### Screening crystals that contain platinum by volume per atom

Which of 12 crystals that contain platinum reaches a volume per atom of 14.260 Å³, within 0.300 Å³? We answer this with LDA in Quantum ESPRESSO, calculating one candidate at a time.

Below, we list the mean atomic mass that is already known for each candidate.

| candidate | mean atomic mass (u) |
|---|---|
| LiGa2Pt (Heusler) | 85.4 |
| Hf3Pt (P6_3/mmc) | 182.6 |
| PdPtSi2 (Pmn2_1) | 89.4 |
| CoPtSi (half-Heusler) | 94.0 |
| PdPtTe2Se2 (P2/m) | 119.1 |
| Co3Ni3Pt2 (P-4m2) | 92.9 |
| HgPtPb (Imma) | 201.0 |
| Zr3Pt (P6_3/mmc) | 117.2 |
| ZnPt3 (Cu3Au type) | 162.7 |
| CuPt (R-3m) | 129.3 |
| Ga3Pt (Pm-3n) | 101.1 |
| Ga2Pt (antifluorite) | 111.5 |

In earlier results, crystals that contain platinum whose mean atomic mass is higher mostly show a volume per atom that is larger. The choice of candidates relies on this.

PdPtTe2Se2 comes first and gives a volume per atom of 21.496 Å³. That is too high, so the next candidate has a lower mean atomic mass: LiGa2Pt, at 85.4 u. It gives 13.646 Å³. From a straight line through the last two points, the target lies at a mean atomic mass near 88.0 u. The nearest remaining crystal, PdPtSi2 at 89.4 u, returns 14.443 Å³. The result falls within the tolerance of the target, so this crystal is the one sought, found after three runs.